We ask what biaxial strain in the (001) plane brings the effective hole mass of HfTiO4 (I4_1md) to 2.60 mₑ, allowing a deviation of 0.05 mₑ. The answer is sought through calculations with TPSS in VASP. Only the settings 0, +0.75, +1.5 and +2.25 % are open to calculation, which means that the value in question has to be located within this fixed set.

We begin at 0 %, where the calculation gives 2.13 mₑ. Since the first run used a boundary setting and fell short of the target, there was no choice about the direction in which to proceed. The following run, with +0.75 %, gave 2.35 mₑ. A linear estimate from the last two results places the target at about +1.60 %, so the next run is made at +1.5 %, the closest setting available, and gives 2.63 mₑ. This lies within the tolerance, and the search ends here.